# Minimum direct gap of HfSn3O8 (C222) as a function of biaxial strain in the (001) plane

Search for the biaxial strain in the (001) plane that brings the minimum direct gap of HfSn3O8 (C222) to 5.14 eV, within 0.01 eV. The values are calculated with PBE0@PBE in GPAW. A relaxation with r2SCAN preceded these calculations. Runs can be made only at -2.25, -1.5, -0.75 and 0 %. Settings in between cannot be run.

The search begins at 0 %, with a result of 5.02 eV. The first run used a setting at one end of the range. Its result was too low. Only settings on one side remain. The next run uses -1.5 % and gives 5.14 eV. The target was 5.14 eV. This result is within the tolerance, so the search ends.